## Band gap of WSe2 (single layer) versus biaxial strain in its plane: search for a target value

Target: a band gap of 1.911 eV for WSe2 (single layer), within 0.010 eV. The biaxial strain in its plane is varied, and each run is calculated with HSE03 in VASP 6.6.1. The crystal structures were relaxed beforehand with r2SCAN. Runs can be made at -0.5, 0, +0.5 and +1 % and at no other settings.

Starting at 0 %, the result is 1.837 eV. This is too low, and one run does not show which way to go. A second run at +1 % gives 1.701 eV. A linear estimate from the last two runs gives about −0.54 %. The closest setting available is −0.5 %, which yields 1.908 eV. With the target of 1.911 eV met within tolerance, no further run is needed. The search took three runs.

The table lists every run above in the order carried out.

<table>
<tr><th>strain (%)</th><th>band gap (eV)</th></tr>
<tr><td>0</td><td>1.837</td></tr>
<tr><td>1</td><td>1.701</td></tr>
<tr><td>−0.5</td><td>1.908</td></tr>
</table>